## Which biaxial strain in the (001) plane gives MgAl2Se2S2 (I4_1md) the wanted minimum direct gap

The question was at which biaxial strain in the (001) plane the minimum direct gap of MgAl2Se2S2 (I4_1md) reached 1.662 eV, within 0.020 eV. We answered it with PBE calculations in SIESTA. The geometries came from an earlier relaxation with PBEsol. Runs were possible only at 0, +1.2, +2.4 and +3.6 %.

We started at 0 %. The result was 1.927 eV. The first run sat at the edge of the available settings, and its value came out too high. That left one side to search. +1.2 % came next and gave 1.804 eV. A straight line through the last two runs reached the target at about +2.6 %. The nearest available setting was +2.4 %. It gave 1.674 eV. The target of 1.662 eV was met at +2.4 %, with 1.674 eV. That took three runs.